### Finding the strain along [0001] under uniaxial stress that gives Li2TaNbO6 (R3) a desired band gap

The aim here is to find the strain along [0001] under uniaxial stress at which Li2TaNbO6 (R3) has a band gap of 3.33 eV to within 0.01 eV. We address this with LDA in SIESTA. Runs are available at 0, +1.2, +2.4 and +3.6 % and at no other settings.

A first run at 0 % returns 3.39 eV. Because the first run was already at a limit of the range and came out too high, the remaining choices all fall on one side. +1.2 % was next in line and produced 3.36 eV.

The linear estimate based on the last two runs is about +2.4 %. Running at +2.4 %, the nearest setting on offer, gives 3.33 eV. This is close enough to 3.33 eV to satisfy the tolerance, and the search stops at this point.